## Adjusting the mean nearest-neighbour distance of Ti (P6/mmm) by pressure

At which pressure does Ti (P6/mmm) have a mean nearest-neighbour distance of 2.69 Å, within 0.01 Å? Calculations with rev-vdW-DF2 in CP2K provide the answer. Runs exist for 0, 2, 4 and 8 GPa and for no other settings, so the question has to be answered on this grid.

At 4 GPa, the starting point, the result is 2.66 Å. Our current result is too low. We know from physics that pressure usually brings the atoms closer together. This points to 2 GPa as the next setting, and the calculation gives 2.67 Å. The linear estimate from the last two runs is about −2.0 GPa. The nearest available setting is 0 GPa, and there the value is 2.69 Å. This result is close enough to the target of 2.69 Å, and the search stops after three runs.